The biaxial strain in the (0001) plane at which the volume per atom of AlIn3P4 (R3m) reaches 24.4 Å³, within 0.1 Å³, was determined by calculations with PET-OMAD-S in UPET 0.3.1. Calculations are restricted to the settings -2, -1, 0, +1 and +2 %, and no others can be run.

A first run was made at -2 % and gave 23.4 Å³. So far the value is too low. The next setting, 0 %, was picked on the side indicated by the fact that stretching a crystal usually gives it more volume, and it gave 24.1 Å³. The last two runs, joined by a straight line, reach the target at about +0.9 %. The run at +1 %, the nearest available setting, gave 24.4 Å³. The tolerance is met by this value, so the search was concluded.